### Lattice parameter a of Al5InN6 (P3m1) as a function of pressure

We search for the pressure that brings the lattice parameter a of Al5InN6 (P3m1) to 3.0816 Å ± 0.0050 Å, using CHGNet 0.3.0+D3(BJ) in the chgnet package. No settings other than 0, 5, 10, 15 and 20 GPa can be run.

A first calculation at 0 GPa returns 3.1665 Å.

The value so far is too high. Since pressure usually shortens the lattice parameters, the next run uses 10 GPa, which gives 3.1127 Å.

A straight line through the last two results puts the target near 15.8 GPa. We run the nearest available setting, 15 GPa, and get 3.0829 Å.

The tolerance is met, and the search concludes.